### Finding a crystal with a chosen shear modulus among crystals that contain calcium

We want a crystal with a shear modulus of 22.96 GPa, give or take 2.00 GPa, from a set of 10 crystals that contain calcium. Each candidate gets its own SevenNet-0 calculation in SevenNet 0.13.0. Earlier calculations give the mean nearest-neighbour distance for each candidate:

| candidate | mean nearest-neighbour distance (Å) |
|---|---|
| BaCa3O (Pm-3m) | 2.85 |
| Ba3Sr2CaO6 (P-62m) | 2.60 |
| CaTa2O6 (Fm-3m) | 2.08 |
| CaZn2O3 (I4/mmm) | 2.12 |
| Ca3Ag3AsP2 (P-6) | 2.78 |
| Ba2Ca2Li3MgZn4 (Pm) | 3.01 |
| BaCaV2O6 (P4/mmm) | 2.10 |
| CaCuAuSn2 (P-1) | 2.76 |
| CaPt6B2 (P6/mmm) | 2.26 |
| SrCaTa2O6 (P4/mmm) | 2.18 |

For crystals that contain calcium, the mean nearest-neighbour distance and the shear modulus have mostly moved in opposite directions in earlier results. So we pick candidates with that in mind.

Candidate one is CaCuAuSn2, which gives 9.50 GPa.

That is below the target. A crystal with a smaller mean nearest-neighbour distance should help, so CaPt6B2 (2.26 Å) is next, giving 23.94 GPa.

This is the one. No further candidates are needed.